Using Quantum ESPRESSO with PBEsol, we looked for the pressure at which LaScAl2O6 (Imm2) attains a volume per atom of 10.015 Å³, accepting results within 0.010 Å³. Runs are available at 0, 1.5, 3 and 4.5 GPa and at no other settings.

At 0 GPa, the starting point, the result is 10.170 Å³. The value so far is too high. Since pressure lowers the volume per atom, the next run moved to 3 GPa, which gave 10.022 Å³. The result falls within the tolerance, so this setting is the one we keep.